Here we look for the strain along [0001] under uniaxial stress at which the uniaxial stress of In3AsPN (P3m1) equals −1.5 GPa, within 0.2 GPa, based on PET-OMat-S calculations in UPET 0.3.1. Runs are available only at the following settings: -1.5, -0.75, +0.75 and +1.5 %.

At −0.75 %, the starting point, the result is −0.7 GPa.

At this point the value is too high. We know that more stretching needs more tensile stress. Following that, the next choice is −1.5 %, and the result is −1.5 GPa. That is within the tolerance, so the search ends here.